## On the biaxial strain in the (0001) plane required for a prescribed density of Si3Ge3N8 (R3)

Using VASP 6.6.1 at the PBE level, we search for the biaxial strain in the (0001) plane at which the density of Si3Ge3N8 (R3) equals 4.670 g/cm³ within 0.020 g/cm³. Runs could be performed exclusively at -3.6, -2.4, -1.2 and 0 %, and no intermediate settings were considered.

An initial calculation at 0 % yields 4.613 g/cm³.

The current value is too low. As stretching a crystal usually lowers its density, the appropriate next setting is −1.2 %, for which the calculation returned 4.701 g/cm³.

The search concludes without a suitable setting. Between the neighbouring settings −1.2 % and 0 % the result passes through the target of 4.670 g/cm³, yet neither value is within the tolerance. Of the two, −1.2 % comes closest, with 4.701 g/cm³, and a linear estimate places the target at roughly −0.8 %.